Out of 9 crystals that contain tungsten, we want the one with an effective hole mass of 0.69 mₑ, within 0.01 mₑ. Calculations use vdW-DF-C09 in SIESTA 5.4.2 and treat one candidate at a time. Each crystal structure was first relaxed with PBE+D3(BJ), and the calculations started from these geometries.

From earlier calculations we have the following values of minimum direct gap for the candidates.

| candidate | structure | minimum direct gap (eV) |
|---|---|---|
| WMoSe3S | P3m1 | 1.3 |
| WMo3SeS7 | P3m1 | 1.3 |
| WMoSe2S2 | P3m1 | 1.5 |
| WMo3S8 | Pmm2 | 1.4 |
| WMo3S8 | Imm2 | 1.5 |
| WMoS4 | R3m | 1.6 |
| WMo3S8 | Cm | 1.5 |
| W4Se7S | P3m1 | 1.2 |
| WSeS | P-3m1 | 1.1 |

For crystals that contain tungsten, earlier results suggest a simple rule: a larger minimum direct gap usually means a smaller effective hole mass. We let this rule steer the search.

Our first candidate, WMoS4, gives 0.63 mₑ. The result is below target, so WMo3S8 (Imm2), with a smaller minimum direct gap of 1.5 eV, is next. It gives 0.69 mₑ. This is the crystal that meets the target of 0.69 mₑ, so the search is complete.